### Matching a target net spin moment per atom within films that contain antimony

We are looking for a crystal among 10 films that contain antimony with a net spin moment per atom of 1.243 μB, give or take 0.040 μB. Each candidate is calculated in turn with PBE in the unnamed code.

Earlier calculations give the mean nearest-neighbour distance for each candidate:

| candidate | crystal structure | film | mean nearest-neighbour distance (Å) |
|---|---|---|---|
| Mn4Al2BiSb(100) | – | 10 Å, Bi at the surface | 2.5943 |
| GdYSb2(11-20) | R-3m | 4.4 Å | 2.9844 |
| Mn4Al2SbAs(100) | – | 10 Å, As at the surface | 2.5397 |
| TiMnSbAs(11-20) | P3m1 | 3.7 Å | 2.5411 |
| MnCrAlSb(001) | P2_1 | 9.9 Å | 2.5939 |
| Fe3Co2Sb10(001) | – | 8 Å, Co at the surface | 2.4972 |
| CrSb2(101) | I4/mcm | 4.3 Å | 2.9161 |
| FeSb2(001) | Pnnm | 5.0 Å | 2.4470 |
| Fe3Ni2Sb10(001) | – | 8 Å, Ni at the surface | 2.4923 |
| Mn4Al2PbSb(100) | – | 10 Å, Pb at the surface | 2.5834 |

Earlier results for films that contain antimony show that those with a larger mean nearest-neighbour distance mostly have a larger net spin moment per atom. We use that to pick the next candidate.

Starting with Fe3Co2Sb10(001), we get 0.348 μB.

Since that falls short, we go for a larger mean nearest-neighbour distance. CrSb2(101), with a mean nearest-neighbour distance of 2.9161 Å, gives 1.262 μB.

The result falls inside the tolerance, so this crystal is the one we were after.